Here we search for the biaxial strain in the (001) plane that gives TaReMo2P4 (Pmm2) a strain normal to the plane of 1.9 %, to within 0.2 %. The calculations are done with PBE, using VASP 6.6.1. We cannot choose any setting we like here. The only ones we can run are -2, -1, +1 and +2 %.

To start, we run the calculation at +2 %. It gives −1.8 %. At this point the result is too low. Here a basic fact helps us: a crystal that is stretched in a plane usually gets thinner across it. Following it, we choose +1 % for the next run and obtain −0.9 %. The last two runs define a straight line, and that line reaches the target near −2.1 %. The closest setting on offer is −2 %. It gives 1.9 %. This is close enough to the target of 1.9 %, so the search ends after three runs.